For 11 crystals that contain oxygen, the bulk modulus is computed candidate by candidate with PBEsol in VASP 6.6.1 until one reaches 78.7 GPa within 6.0 GPa. Previously calculated formation energies for all candidates are as follows.

| candidate | formation energy (eV/atom) |
|---|---|
| MgAl2O4 (R3m) | −3.0442 |
| CaCdO2 (P-4m2) | −1.9569 |
| InOF (R-3m) | −2.0050 |
| SrHf2PbO6 (P4/mmm) | −3.0532 |
| Y2Sc2O (P4/mmm) | −1.2121 |
| MgSe2O5 (C2/c) | −1.4055 |
| NbAlO4 (P2_12_12) | −2.8721 |
| LuYO3 (P-3m1) | −3.7016 |
| HfGeO4 (P4/nbm) | −2.7110 |
| Sr2ScTaO6 (Fm-3m) | −3.2935 |
| YGa2InO6 (R3) | −2.2664 |

For crystals that contain oxygen, a lower bulk modulus is mostly found together with a higher formation energy, according to earlier results. Candidates are chosen accordingly.

1. The first calculation, for LuYO3, yields 160.5 GPa.
2. Since the result is too high, the next candidate has a higher formation energy. HfGeO4, with −2.7110 eV/atom, gives 245.6 GPa.
3. For HfGeO4, the deviation from the target increased against expectation. Formation energy alone does not determine the outcome. The next candidate, Y2Sc2O, has a higher formation energy of −1.2121 eV/atom, chosen because the last result was too high. Its result is 74.6 GPa.

This is the crystal that was sought, and the search ends.